In this exercise, we look for the biaxial strain in the (001) plane at which TaNb4N5 (Amm2) has a strain normal to the plane of 1.0 %, to within 0.1 %. The calculations use r2SCAN in VASP. Keep in mind that runs exist for -1.6, -0.8, +0.8 and +1.6 % only.

We start at +0.8 % and get -0.5 %.

So far the value is too low. Since a crystal that is stretched in a plane usually gets thinner across it, the next run uses -1.6 %, which gives 1.0 %.

This lies within the tolerance of the target, so no further runs are needed.